The task is to find out at which strain along [010] under uniaxial stress the density of ZrHfCo4Si4 (Cmmm) equals 7.74 g/cm³, within 0.01 g/cm³, using calculations with PBE in CP2K. For this question, the runs are limited to -3, -1.5, 0, +1.5 and +3 %. Other settings cannot be computed here.

We start at +1.5 % and get 7.60 g/cm³. The value so far is too low. Since stretching a crystal usually lowers its density, the next run uses 0 %, and it gives 7.65 g/cm³. The linear estimate from the last two runs is about −2.7 %. The closest setting we can use is −3 %, which gives 7.74 g/cm³. The run at −3 % gives 7.74 g/cm³, which meets the target. We can stop here, after three runs.